### Selecting from point defects in crystals that contain carbon by change in volume per atom

The target is a change in volume per atom of 2.7 %, with a tolerance of 0.1 %, among 8 point defects in crystals that contain carbon. Each candidate is calculated in turn with PBEsol in the unnamed plane-wave code. Earlier calculations give the distance to the site's neighbours for every candidate, as listed here.

```
candidate   crystal structure                                                                defect  mean distance to neighbours (Å)
ThB2C                    R-3m                                             O-doped, cell of 24 atoms                             1.44
Hf2Ti4C3N3                 Cm                                             F-doped, cell of 24 atoms                             2.31
SnC                    P6_3mc                                             B-doped, cell of 48 atoms                             2.20
MnCN2                    R-3m                                             O-doped, cell of 32 atoms                             1.22
HfSiC2                 P6_3mc  Al-doped, +0.8% biaxial strain in the (0001) plane, cell of 32 atoms                             2.06
Hf4TiC5                  R-3m                                                                 20% B                             2.34
Ta3CN2                     Cm                                             P-doped, cell of 36 atoms                             2.36
HfTa4C5                  R-3m                                            Ti-doped, cell of 40 atoms                             2.23
```

The choice of candidates follows a pattern seen in earlier results for point defects in crystals that contain carbon: a larger distance to the site's neighbours mostly comes with a larger change in volume per atom.

First in line is F-doped Hf2Ti4C3N3, with a change in volume per atom of 1.1 %. The result falls short of the target. Moving to a larger distance to the site's neighbours, the next candidate is P-doped Ta3CN2 (2.36 Å), which gives 2.7 %. The search ends here, since this crystal meets the target of 2.7 %.